The task was to set the strain along [001] under uniaxial stress so that GaIn3Te2Se2 (C2) had a mean nearest-neighbour distance of 2.702 Å, within 0.001 Å. Calculations with r2SCAN in VASP answered it. Runs were possible only at -2.4, -1.6, -0.8 and 0 %.

The search began at -0.8 %, which gave 2.709 Å.

The current value was too high. The next step followed from the fact that stretching a crystal usually moves its atoms apart. We chose -1.6 %. It gave 2.705 Å.

A straight line through the last two runs reached the target at about -2.20 %. The nearest available setting was -2.4 %. It gave 2.702 Å.

The target was 2.702 Å, and this result fell within the tolerance. The search ended.